# Searching zinc-doped crystals for a target substitution energy

The aim was to find, among 15 zinc-doped crystals, a crystal whose substitution energy equals 4.4 eV to within 0.1 eV. Each candidate was calculated in turn using PBE in Quantum ESPRESSO.

Earlier calculations provide the distance to the site's neighbours of each candidate. These are collected in the following table.

```
candidate,crystal structure,defect,mean distance to neighbours (Å)
LiNiO2,I4_1/amd,"Zn-doped, cell of 32 atoms",2.047
GaPt6Bi,P4/mmm,"Zn-doped, cell of 32 atoms",2.797
Al10WMo,P312,"Zn-doped, cell of 36 atoms",2.797
Al3GaIn2N6,P31m,"Zn-doped, cell of 36 atoms",2.043
Ga3InN4,P-43m,"Zn-doped, cell of 32 atoms",2.033
AlGaIn2N4,I-4,"Zn-doped, cell of 32 atoms",2.048
GaAlN2,Pmc2_1,"Zn-doped, cell of 32 atoms",2.026
HfFe2,cubic Laves,"Zn-doped, cell of 24 atoms",2.518
AlCuS2,I-42d,"Zn-doped, cell of 32 atoms",2.385
Al2AsP,R3m,"Zn-doped, cell of 32 atoms",2.460
CuAu2,P-3m1,"Zn-doped, cell of 27 atoms",2.814
AlCuRu,half-Heusler,"Zn-doped, cell of 24 atoms",2.452
LaCu2Ge2,I4/mmm,"Zn-doped, cell of 25 atoms",2.487
NiCu6Pt,P4/mmm,"Zn-doped, cell of 32 atoms",2.585
AlPtMo6,Pm-3,"Zn-doped, cell of 32 atoms",2.776
```

Among zinc-doped crystals, earlier results show that a larger distance to the site's neighbours generally goes with a lower substitution energy. This trend guided the choice of candidates. The search started with Zn-doped CuAu2, yielding -0.5 eV. With the result below the target, the search moved to Zn-doped GaAlN2, whose distance to the site's neighbours is smaller at 2.026 Å, and obtained 4.4 eV. This crystal thus satisfies the target of 4.4 eV and concludes the search.